This search goes through 11 crystals that contain phosphorus for a band gap of 1.84 eV, within 0.09 eV. M06-SX calculations in VASP treat one candidate at a time. Atomic positions and cells were first relaxed with r2SCAN. Known mean atomic mass of the candidates:

```
candidate     structure  mean atomic mass (u)
Al3CuP2Se2        P-4m2                 45.55
InBAsP              R3m                 57.88
GaP         zinc blende                 50.35
In3AgP2Se2        P-4m2                 84.03
GaBAsP              R3m                 46.61
BSbAsP              R3m                 59.62
CdPbP2            I-42d                 95.39
CdPbAsP      I2_12_12_1                106.38
BP          zinc blende                 20.89
Be2SiSnP4           I-4                 36.09
ZnCdGe2P4           I-4                 55.87
```

Earlier results for crystals that contain phosphorus show that those with a higher mean atomic mass mostly have a smaller band gap. This guides the choice of candidate.

1. Starting with BSbAsP gives 0.00 eV.
2. That is too low, so the next candidate has a lower mean atomic mass: BP, at 20.89 u. It gives 1.89 eV.

A match. Search finished after two runs.